The target is a minimum direct gap of 0.40 eV for ZnSnS2 (P-6m2), with a tolerance of 0.02 eV. The pressure is varied between runs, each calculated with LDA in GPAW. Structural relaxation preceded the calculations and was carried out with rev-vdW-DF2. At settings other than 0, 0.5, 1 and 1.5 GPa, no runs could be done.

The first run, at 0 GPa, gives 0.53 eV.

The value from the first run is too high, and that run used the extreme setting. Accordingly, the search continues on the one remaining side with 0.5 GPa, which gives 0.40 eV. The deviation from the target is now within the tolerance, and the search is concluded.